Using PBEsol in Quantum ESPRESSO, we search for the pressure at which the lattice parameter a of ZnSi2GeN4 (I-4) comes to 4.6610 Å, allowing a deviation of 0.0040 Å. The calculations cover only the settings 0, 1.5, 3 and 6 GPa.

We begin at 1.5 GPa and obtain 4.6782 Å. So far the value is too high. Given that pressure usually shortens the lattice parameters, the search turns to 3 GPa, where the calculation yields 4.6681 Å. We continue in the same direction, since the last step does not go far enough, and run at 6 GPa. This gives 4.6489 Å. The search ends without a setting inside the tolerance. The results for 3 GPa and 6 GPa, which are adjacent, bracket the target 4.6610 Å. Of these, 3 GPa comes closest and gives 4.6681 Å. Interpolating linearly between them yields about 4.1 GPa for the target.